Among 12 phosphorus-doped crystals that contain sulfur, we search for one with a substitution energy of 2.912 eV within 0.080 eV. Candidates are computed one by one using HSE06 in the unnamed plane-wave code. From earlier calculations, the change in volume per atom of every candidate is already known and is given in the following table.

| candidate | crystal structure | defect | change in volume (%) |
|---|---|---|---|
| Nb3S4 | P6_3/m | P-doped, cell of 28 atoms | 0.0 |
| Cd5S4O | I-4m2 | P-doped, cell of 30 atoms | 0.3 |
| Cu2GeSe2S | Cmc2_1 | P-doped, cell of 36 atoms | -0.2 |
| In2SeS2 | I4_1md | P-doped, cell of 40 atoms | 1.0 |
| ZnGa2S4 | P-42m | P-doped, cell of 28 atoms | 0.9 |
| HgS | zinc blende | P-doped, cell of 32 atoms | -0.3 |
| Cu2GeTeS2 | Imm2 | P-doped, cell of 30 atoms | -0.1 |
| ZnHg3Se2S2 | Pmm2 | P-doped, cell of 32 atoms | -0.2 |
| CuAsS | Pnma | P-doped, cell of 48 atoms | -0.7 |
| AgSbS | Pnma | P-doped, cell of 24 atoms | -0.5 |
| BaAl2Se2S2 | Cccm | P-doped, cell of 28 atoms | 0.4 |
| Cu2GeS3 | Imm2 | P-doped, cell of 30 atoms | 0.1 |

Among phosphorus-doped crystals that contain sulfur, a larger change in volume per atom has mostly gone with a higher substitution energy in earlier results. The choice of candidates follows this trend.

We begin with P-doped HgS, obtaining 1.733 eV. A larger change in volume per atom is needed, and P-doped BaAl2Se2S2 (0.4 %) is calculated next, returning 2.968 eV. Matching the target of 2.912 eV, this crystal is the one sought, found after two runs.